The question was at which biaxial strain in the (001) plane the density of InFeCo2 (Heusler) reached 9.310 g/cm³, within 0.010 g/cm³. It was answered with PBEsol calculations in VASP. Runs were available for -1.5, 0, +1.5 and +3 %, and only for these.

A first run was made at +3 %. It gave 9.205 g/cm³.

The value so far was too low. Because stretching a crystal usually lowers its density, the next run used +1.5 %, which gave 9.316 g/cm³.

The result lay within the tolerance of the target, so no further runs were made.